## MoSi2 (I4/mmm) with the shear strain between [110] and [001] varied to match a required mean nearest-neighbour distance

For MoSi2 (I4/mmm), the question was which shear strain between [110] and [001] would bring the mean nearest-neighbour distance to 2.5621 Å, within 0.0020 Å. Runs with PBEsol in the unnamed code were made to settle it. Only 0, +1.8, +3.6 and +5.4 % were open to calculation, so the answer had to be chosen from among these values.

A first run was made at +1.8 %. It gave 2.5803 Å. The value was too high. Since one run could not tell us the direction, we tried +5.4 % next and obtained 2.5447 Å. A straight line through the last two runs reached the target at about +3.6 %. The nearest available setting was +3.6 %, which gave 2.5626 Å. This was within the tolerance of the target, and the search ended after three runs.